Here's a search through 15 crystals of space group P-6m2 that contain nitrogen for a formation energy of -1.243 eV/atom (tolerance 0.070 eV/atom). Each formation energy is an SCAN calculation in VASP, done one candidate at a time.

For each candidate, the mean atomic mass is already available:

\begin{tabular}{lr}
\hline
candidate & mean atomic mass (u) \\
\hline
ScV2BrN2 & 42 \\
HfNbN2 & 75 \\
HfTiN2 & 64 \\
TaVN2 & 65 \\
TaWN2 & 98 \\
TaRuN2 & 78 \\
ScV2IN2 & 50 \\
TaMoN2 & 76 \\
V2W3N5 & 72 \\
TaNbN2 & 75 \\
W3Mo2N5 & 81 \\
Zr2W3N5 & 80 \\
ScV2N2Cl & 35 \\
HfMoN2 & 76 \\
ZrHfN2 & 74 \\
\hline
\end{tabular}

Earlier results for crystals of space group P-6m2 that contain nitrogen show that a higher mean atomic mass mostly goes with a higher formation energy, so that's a useful guide for picking the next candidate.

The first calculation is for HfTiN2. It gives -1.875 eV/atom. Too low means going to a higher mean atomic mass. For W3Mo2N5 (mean atomic mass 81 u) the result is -0.228 eV/atom. A straight-line fit to the last two points suggests a mean atomic mass of about 71 u. That makes V2W3N5 (72 u) the best remaining pick, and it comes out at -0.669 eV/atom. A straight line through the last two results puts the target at a mean atomic mass of about 60 u. Of the candidates left, TaVN2 is closest (65 u), and it gives -1.288 eV/atom. This one meets the target of -1.243 eV/atom, so the search ends here after four runs.